The aim is the thickness of a film with (010) faces that brings the electron affinity of MgZn3SeS3 (Cm) to 3.559 eV within 0.010 eV. The calculations use PBEsol in VASP. Calculations are available only at 3.9, 5.8, 7.8 and 9.7 Å.

Starting at 3.9 Å, we obtain 3.200 eV. Because the first run, at the end of the range, produced a value below the target, the search continued on the only side left. The run at 7.8 Å gave 3.527 eV. The last step went the right way, yet not far enough. A further run at 9.7 Å gives 3.561 eV. This result lies within the tolerance, which ends the search after three runs.